Question: for which biaxial strain in the (001) plane is the density of AlGa2As2P (I-4m2) equal to 4.188 g/cm³, within 0.007 g/cm³? I settle it with calculations at the PBE level in Quantum ESPRESSO 7.5. I can only carry out calculations at 0, +1, +2 and +3 % and at no other setting.

A first run at 0 % yields 4.238 g/cm³. The result is too high. I know that stretching a crystal usually lowers its density, so the next setting is +1 %. It gives 4.191 g/cm³. This satisfies the tolerance, so no further run is needed.